Biaxial strain in the (001) plane and the mean nearest-neighbour distance of Cu2ZnSnSe4 (I-42m)

Calculations with r2SCAN in VASP 6.6.1 show at which biaxial strain in the (001) plane the mean nearest-neighbour distance of Cu2ZnSnSe4 (I-42m) comes to 2.451 Å, within 0.002 Å. We can compute results at -1.2, 0, +1.2 and +2.4 %, and at no other setting.

First, a run at 0 %. It gives 2.439 Å. A value that is too low calls for a change of setting. Since stretching a crystal usually moves its atoms apart, the change went toward +2.4 %. This gave 2.454 Å. The target falls between the values at 0 % and +2.4 %. A run at +1.2 %, in between, gives 2.446 Å. The search stops here with no match. The results for +1.2 % and +2.4 % enclose the target of 2.451 Å, but neither is close enough. Of the two, +2.4 % is closer, with 2.454 Å. A linear estimate puts the target at about +1.9 %.